Tuning the bulk modulus of Zn5Te2Se2S (Cm) by share of Zn replaced by Cd

The share of Zn replaced by Cd at which Zn5Te2Se2S (Cm) has a bulk modulus of 41.08 GPa (tolerance 0.50 GPa) is determined from a series of PET-OMat-S calculations with UPET. Calculations are available only at 0, 20, 60, 80 and 100 %.

Run 1: 80 %, result 42.81 GPa.
The value exceeds the target. One run does not show which way to go, so the next is at 60 %, giving 44.69 GPa.
The straight line through the previous two results meets the target at roughly 98 %, so the next run is at 100 %, the closest setting available. It gives 41.21 GPa.
The deviation from the target 41.08 GPa is within the tolerance, so the search stops here.